Question: which of 12 crystals that contain sulfur reaches a minimum direct gap of 1.082 eV, within 0.100 eV? I answer it one calculation at a time, with SCAN in VASP 6.6.1. Structural relaxation was done separately, with LDA. The mean atomic mass is known in advance for all candidates:

\begin{tabular}{lrr}
\hline
candidate & structure & mean atomic mass (u) \\
\hline
CdHgSeS & P3m1 & 106.01 \\
La2AlGaS6 & C2/m & 56.69 \\
YCuS2O8 & Amm2 & 28.71 \\
Mg4Se3S & R3m & 45.77 \\
Ga2S3 & Imm2 & 47.13 \\
Pb4Te2SeS & C2/m & 149.38 \\
Zr3TiS8 & Pmm2 & 48.17 \\
YAuS2O8 & Amm2 & 39.83 \\
IrSbS & Pmn2\_1 & 115.35 \\
RbNa5S6 & Amm2 & 32.73 \\
MgZn2S3 & Cm & 41.87 \\
Zn4SeS3 & P3m1 & 54.58 \\
\hline
\end{tabular}

My choice follows earlier results for crystals that contain sulfur, in which the minimum direct gap is mostly smaller where the mean atomic mass is higher.

CdHgSeS comes first. It gives 0.165 eV. That is below the target. Next is Zn4SeS3, with a lower mean atomic mass of 54.58 u. Result: 2.394 eV. That is above the target. Next is La2AlGaS6, with a higher mean atomic mass of 56.69 u. Result: 1.057 eV. This crystal fits, which ends the search.